# Candidates among crystals with the zinc-blende structure for a required maximum zone-centre phonon frequency without LO shift

Calculations with PET-OMat-S+D3(BJ) in UPET 0.3.1 were performed for one candidate at a time, in order to identify among 12 crystals with the zinc-blende structure one whose maximum zone-centre phonon frequency without LO shift is 525 cm⁻¹, within 10 cm⁻¹. The bulk modulus of each candidate, as known from earlier calculations, is listed in the following table.

\begin{tabular}{lr}
\hline
candidate & bulk modulus (GPa) \\
\hline
AlN & 198 \\
CdS & 58 \\
GaN & 175 \\
AlP & 88 \\
CdSe & 50 \\
ZnSe & 63 \\
InAs & 54 \\
GaAs & 66 \\
ZnO & 135 \\
InSb & 39 \\
HgTe & 41 \\
GaSb & 49 \\
\hline
\end{tabular}

For crystals with the zinc-blende structure, earlier results indicate that the maximum zone-centre phonon frequency without LO shift is mostly higher where the bulk modulus is higher. This was taken into account when the candidates were chosen.

The first candidate is GaSb, whose maximum zone-centre phonon frequency without LO shift was calculated as 222 cm⁻¹. A crystal with a higher bulk modulus was needed after this low value, and ZnO, at 135 GPa, was calculated, giving 378 cm⁻¹. As the value fell short of the target, GaN, whose bulk modulus is higher at 175 GPa, was calculated next and gave 529 cm⁻¹. This crystal is thus the one that was looked for, and no further candidates were calculated.